At which strain along [0001] under uniaxial stress does the uniaxial stress of LaLuO3 (P3m1) come to -1.897 GPa, within 0.200 GPa? We determine this with PBE+D3(BJ) in SIESTA. Calculations are possible at -1.6, -0.8, +0.8 and +1.6 % and at no intermediate or further settings.

The first run, at +0.8 %, gives 0.901 GPa.

So far the result is too high, and more stretching needs more tensile stress. The search therefore continues with -0.8 % and obtains -0.895 GPa.

A straight line through the last two runs reaches the target at about -1.69 %. The nearest available setting is -1.6 %, and it gives -1.759 GPa.

This is close enough to the target of -1.897 GPa, which ends the search after three runs.